The target is an electron affinity of 1.2 eV within 0.1 eV. Candidates are 11 films with (110) faces, calculated successively with PBE0@PBE in GPAW 26.7.0. The underlying crystal structures were obtained by relaxation with PBE. From earlier calculations, the candidates have the following band gaps:

| candidate | crystal structure | film | band gap (eV) |
|---|---|---|---|
| SrS(110) | rock salt | 6.4 Å | 3.0 |
| SiO2(110) | I-4 | 12.5 Å | 6.4 |
| InAs(110) | – | 13 Å, As at the surface | 1.5 |
| Cs2GeF6(110) | Fm-3m | 6.5 Å | 9.0 |
| GaN(110) | zinc blende | 9.7 Å | 3.3 |
| Pb2SeS(110) | P4/mmm | 6.1 Å | 2.7 |
| SnS(110) | Pnma | 7.6 Å | 2.3 |
| SiSe2(110) | I-42d | 6.0 Å | 3.5 |
| LiZnP(110) | half-Heusler | 18.3 Å | 2.6 |
| BP(110) | – | 11 Å, P at the surface | 1.7 |
| Rb2K3Cl5(110) | – | 11 Å, Rb at the surface | 6.2 |

Among films with (110) faces, a larger band gap has mostly gone with a smaller electron affinity in earlier results, and this guides the search.

SrS(110) is tried first, with an electron affinity of 1.8 eV. Too high. A larger band gap is needed, so SiSe2(110) (band gap 3.5 eV) is calculated, giving 3.7 eV. Against the rule of thumb, the value for SiSe2(110) moved away from the target. The band gap is therefore only a partial guide, and the search proceeds. Since the value lies above the target, we turn to Cs2GeF6(110), whose band gap is larger at 9.0 eV. It gives 1.2 eV. The search stops here: this is the crystal sought.